This entry seeks the biaxial strain in the (001) plane at which TiSi2O6 (C2) has a strain normal to the plane of 0.33 %. A deviation of 0.05 % is accepted. The runs use PBE in the unnamed code. The permitted settings are -1.5, -0.75, +0.75 and +1.5 %. Runs at other settings are not possible.

Starting at +0.75 % gives a value of -0.25 %. The value so far is too low. It is known that a crystal that is stretched in a plane usually gets thinner across it. The next setting is chosen on the side this points to. That setting is -0.75 %. It gives 0.19 %.

A straight line through the two latest points reaches the target at roughly -1.23 %. The setting -1.5 % comes closest. The run there gives 0.34 %. This value counts as a match for the target of 0.33 %. The search ends here.